Which of 12 crystals that contain gallium has a band gap of 2.628 eV, within 0.100 eV? Band gap is calculated for one candidate at a time with PBE in VASP. The calculations use structures previously relaxed with PBEsol. The following table lists the known mean atomic mass of each candidate.

| candidate | structure | mean atomic mass (u) |
|---|---|---|
| AlGa3P4 | R3m | 45.01 |
| Al2Ga3InAs2N4 | P1 | 48.65 |
| GaAlN2 | R3m | 31.18 |
| GaIn2SbN2 | P3m1 | 74.86 |
| Li3Al2GaO6 | C2/m | 20.04 |
| TiGaO3 | R3c | 33.12 |
| NbGaO4 | Cmmm | 37.77 |
| Al2GaInN4 | P4/mmm | 36.82 |
| Al2Ga3InAsN5 | P3 | 43.58 |
| GaInSb2 | Ima2 | 107.02 |
| Zr6Al5Ga | C2/m | 62.66 |
| Li2AlGa2Sn | Cm | 49.84 |

The choice of the next candidate follows a trend seen in earlier results for crystals that contain gallium: a higher mean atomic mass mostly comes with a smaller band gap.

1. AlGa3P4 is calculated first. Result: 1.583 eV.
2. The value is too low. GaAlN2, whose mean atomic mass is lower at 31.18 u, is calculated next and gives 2.692 eV.

This crystal is the one that was looked for.